**The pressure that gives Mg2ZnCdO4 (R-3m) a chosen lattice thermal conductivity at 300 K**

The task is to find a pressure for Mg2ZnCdO4 (R-3m). At that pressure, the lattice thermal conductivity at 300 K should be 14.71 W/(m K), within 0.30 W/(m K). Calculations with r2SCAN in VASP answer this. The settings at which a calculation may be performed are restricted to 0, 5, 10 and 15 GPa.

At 0 GPa, the first run yields 8.11 W/(m K).

An end setting was tried first, and the value was too low. The remaining settings all lie on one side of it. Next comes 10 GPa, which gives 12.47 W/(m K).

A linear estimate puts the target near 15.1 GPa. The nearest setting available is 15 GPa. There the result is 14.71 W/(m K).

The value is close enough to the target. No further runs are needed.